## Finding the pressure that gives InAg3 (Cu3Au type) its wanted maximum zone-centre phonon frequency without LO shift

The task: find the pressure that gives InAg3 (Cu3Au type) a maximum zone-centre phonon frequency without LO shift of 179 cm⁻¹, within 2 cm⁻¹. We use PET-OMAD-S in UPET. The available runs use 0, 2.5, 5 and 7.5 GPa, and nothing lies in between.

The first run, at 0 GPa, gives 157 cm⁻¹. The search starts at the end of the available range, but the value there is too low. As a result, every remaining candidate lies on one side, and 2.5 GPa comes next. It yields 167 cm⁻¹.

From a straight line through the last two points, the target lies at about 5.5 GPa. The nearest setting, 5 GPa, gives 178 cm⁻¹. That is close enough to the target of 179 cm⁻¹, and the search ends here.

The following table collects all the runs from this section in the order of calculation.

\begin{tabular}{lr}
\hline
pressure (GPa) & max. phonon at Γ, no LO shift (cm⁻¹) \\
\hline
0 & 157 \\
2.5 & 167 \\
5 & 178 \\
\hline
\end{tabular}